## Which of the crystals that contain gallium has the band gap we want?

The search here runs through 10 crystals that contain gallium, looking for a band gap of 3.04 eV within 0.06 eV. Each candidate is calculated in turn with LDA, using SIESTA 5.4.2. The structures themselves come from an earlier relaxation with PBEsol.

For every candidate, the mean atomic mass is known in advance, as follows.

\begin{tabular}{lrr}
\hline
candidate & structure & mean atomic mass (u) \\
\hline
Ga2BP3 & P3m1 & 40.53 \\
Al3Ga2N5 & R3m & 29.04 \\
GaIn3As3P & R3m & 83.74 \\
Al4Ga2As3N3 & P3m1 & 42.85 \\
Ga2SeS & Pmn2\_1 & 62.62 \\
AlGaSbP & R3m & 62.36 \\
AlGa2BP4 & Cm & 37.64 \\
Al3Ga2In3N8 & Cm & 42.31 \\
ScGaCu2O4 & P-3m1 & 38.22 \\
GaAuTe2 & I4/mcm & 130.47 \\
\hline
\end{tabular}

Previous results offer a hint for crystals that contain gallium: where the mean atomic mass is higher, the band gap is mostly smaller.

First up is GaAuTe2, with a result of 0.00 eV.

Below the target, then. Next in line is AlGa2BP4, chosen for its lower mean atomic mass of 37.64 u, and it gives 0.82 eV.

To bring the value up, a crystal with a lower mean atomic mass is chosen: Al3Ga2N5, at 29.04 u. It gives 3.05 eV.

This crystal fits, and the search ends here.